### Setting the minimum direct gap of HfSeS (P3m1) by variation of shear strain between [1-100] and [0001]

Calculations (LDA, Quantum ESPRESSO) are used to find at which shear strain between [1-100] and [0001] the minimum direct gap of HfSeS (P3m1) equals 1.395 eV, to within 0.007 eV. No settings other than 0, +2.25, +4.5 and +6.75 % can be run.

Starting at 0 %, a value of 1.419 eV is found.

With the first value too high and the first setting already at the edge of the range, all remaining candidates lie on one side. The run at +2.25 % followed, giving 1.393 eV. This is within the tolerance, and the search ends.